## Which of the films with (11-20) faces has the wanted surface energy?

Using UPET 0.3.1 with PET-OMat-S, we calculate the surface energy of 11 films with (11-20) faces one at a time until one comes within 0.090 J/m² of 0.815 J/m².

Each candidate's mean nearest-neighbour distance has been calculated before, and the values are gathered here.

```
candidate	crystal structure	film	mean nearest-neighbour distance (Å)
ZnBe3Se2S2(11-20)	R3m	3.6 Å	2.10
Cd5SeS4(11-20)	R3m	8.3 Å	2.52
TiWCN(11-20)	P3m1	4.4 Å	2.04
YAl2Ge2(11-20)	P-3m1	8.5 Å	2.65
TiMoN(11-20)	P3m1	4.5 Å	1.99
Al2AsP(11-20)	R3m	13.9 Å	2.39
MgZn2N2(11-20)	P-3m1	5.0 Å	2.06
Ni3Ge2(11-20)	P-6m2	5.8 Å	2.38
CoCu2Ag(11-20)	P3m1	6.5 Å	2.47
TiAlN2(11-20)	P3m1	4.7 Å	1.87
CrN(11-20)	WC type	6.6 Å	1.96
```

Earlier work on films with (11-20) faces suggests a helpful rule for them: where the mean nearest-neighbour distance is larger, the surface energy is mostly lower. This guides the choice.

1. We begin with CoCu2Ag(11-20), whose surface energy comes out as 1.236 J/m².
2. That is too high, so we turn to a crystal with a larger mean nearest-neighbour distance: YAl2Ge2(11-20), whose mean nearest-neighbour distance is 2.65 Å. It gives 0.852 J/m².

That makes it the crystal the search was after, and it ends after two runs.